The question addressed here is which biaxial strain in the (001) plane yields a volume per atom of 13.49 Å³ for W2MoSi6 (C222), within 0.03 Å³. It is answered by PBEsol calculations in VASP. The set of settings for which runs are possible is limited to 0, +1, +2 and +3 %.

A first run at 0 % gives 13.30 Å³. Because stretching a crystal usually gives it more volume, and the current value is too low, the search was moved to +1 %. There, 13.48 Å³ was obtained. This result meets the target within the tolerance. The search was accordingly concluded, two runs having been made in all.